**Setting the maximum zone-centre phonon frequency without LO shift of Si3N4 (I-43d) by biaxial strain in the (001) plane**

Using VASP at the PBE level, we searched for the biaxial strain in the (001) plane giving Si3N4 (I-43d) a maximum zone-centre phonon frequency without LO shift of 889 cm⁻¹, within 2 cm⁻¹. Only 0, +1, +2 and +3 % can be used as settings for the runs.

At 0 % the result is 906 cm⁻¹. Starting from an extreme setting gave a value above the target. That leaves only the settings on one side, and +1 % comes next, at 896 cm⁻¹.

From the last two runs, a linear estimate gives roughly +1.7 %. The run at +2 %, the closest available, yields 885 cm⁻¹. No setting meets the tolerance. The target of 889 cm⁻¹ lies between the results for the neighbouring settings +1 % and +2 %, but neither is close enough. The closer is +2 %, at 885 cm⁻¹. A straight line between the two results reaches the target at about +1.6 %.